### Crystals of two elements and the search for a wanted minimum direct gap

The task is to find, among 11 crystals of two elements, a crystal with a minimum direct gap of 1.1 eV within 0.2 eV. We use r2SCAN in VASP 6.6.1 and treat the candidates one by one.

We know the mean atomic mass of all candidates in advance, as the table below shows.

| candidate | structure | mean atomic mass (u) |
|---|---|---|
| Sb2Se3 | Pnma | 96 |
| B2O3 | Cmc2_1 | 14 |
| SiO2 | Pccn | 20 |
| K3P | P6_3/mmc | 37 |
| SiO2 | Fddd | 20 |
| Si7Sn | Cm | 39 |
| Si2Ge3 | R-3m | 55 |
| BN | rock salt | 12 |
| CsI | rock salt | 130 |
| ZnS | P6_3/mmc | 49 |
| La2O3 | R-3c | 65 |

The choice of the next candidate follows a trend seen in earlier results for crystals of two elements: a higher mean atomic mass mostly comes with a smaller minimum direct gap. We begin with SiO2 (Pccn), which gives 6.3 eV. This result is too high, so we turn to a crystal with a higher mean atomic mass: La2O3, whose mean atomic mass is 65 u. It gives 4.5 eV. The value lies above the target. We therefore choose Sb2Se3, with a higher mean atomic mass of 96 u, and obtain 1.2 eV. Here the result agrees with the target of 1.1 eV, which identifies this crystal as the one sought.